Among 10 crystals of space group R3, we look for one whose shear modulus comes to 95.17 GPa, with a tolerance of 3.00 GPa. We compute the shear modulus candidate by candidate, using MACE-MPA-0 in MACE 0.3.16. Earlier calculations give the volume per atom of each candidate, as listed below.

| candidate | volume per atom (Å³) |
|---|---|
| LaSc2GaO6 | 12.3 |
| Sc2FeBiO6 | 12.8 |
| Al3In3WO12 | 11.3 |
| TiZn2SiO6 | 9.7 |
| BaScAlB2O7 | 16.6 |
| LaAl3O6 | 10.3 |
| Li4TaNb3O12 | 11.1 |
| HfMn2SnO6 | 12.6 |
| HfZn2GeO6 | 10.9 |
| RhIr3Sb4Se4 | 20.4 |

Earlier results for crystals of space group R3 show that those with a larger volume per atom mostly have a lower shear modulus. I use this to guide the choice.

Our first calculation treats Li4TaNb3O12 and gives a shear modulus of 56.60 GPa. This is below the target, so we pick a crystal with a smaller volume per atom next: TiZn2SiO6, with a volume per atom of 9.7 Å³. It gives 104.50 GPa. A linear estimate from the last two results points to a volume per atom of about 10.0 Å³. LaAl3O6 comes closest among those left, with 10.3 Å³, and gives 95.41 GPa. The search stops here, after three runs, because this crystal meets the target closely enough.